Here the question is which of 12 crystals that contain oxygen gives a mean nearest-neighbour distance of 2.19 Å. A deviation of 0.01 Å is allowed. The mean nearest-neighbour distance is calculated candidate by candidate, using r2SCAN in VASP 6.6.1.

The table lists the mean atomic mass of each candidate. These values are already known.

| candidate | mean atomic mass (u) |
|---|---|
| MgZrO3 (Cm) | 32.71 |
| HfSO (P2_13) | 75.52 |
| LaTaO4 (Cmmm) | 63.98 |
| Si2SnPbO8 (Imm2) | 42.51 |
| CdCu7O8 (P3m1) | 42.83 |
| TaInO4 (Cmmm) | 59.96 |
| GaInO3 (R32) | 46.51 |
| Ba2NbBiO6 (I4/m) | 67.25 |
| MgCu2O3 (Pmmn) | 33.23 |
| K2TaNbO6 (Amm2) | 44.80 |
| SrTiO3 (P6_3/mmc) | 36.70 |
| BaHf2PbO6 (Pmm2) | 79.75 |

Among crystals that contain oxygen, a higher mean atomic mass mostly goes with a larger mean nearest-neighbour distance. Earlier results show this. We use it to pick the next candidate.

Start with HfSO. The calculation gives 2.23 Å.

The value is too high. The next crystal, LaTaO4, has a lower mean atomic mass: 63.98 u. It gives 2.05 Å.

Too low. The next candidate needs a higher mean atomic mass. That is Ba2NbBiO6, at 67.25 u. Its result is 2.19 Å.

This is the crystal we were looking for.